**Strain along [1-100] under uniaxial stress required for a given band gap of La2SO2 (P-3m1)**

The aim is to find the strain along [1-100] under uniaxial stress at which La2SO2 (P-3m1) has a band gap of 3.36 eV, within 0.01 eV. The band gap is calculated with r2SCAN in VASP. The settings at which a run can be performed are -3, -2, -1 and 0 %, and no intermediate values are available.

The first run, at 0 %, gives 3.39 eV.

Because the starting setting lies at the edge of the range and its result is too high, the remaining settings all lie on one side. Of these, −1 % is run next and yields 3.36 eV. This meets the target of 3.36 eV within the tolerance, and the search is complete after two runs.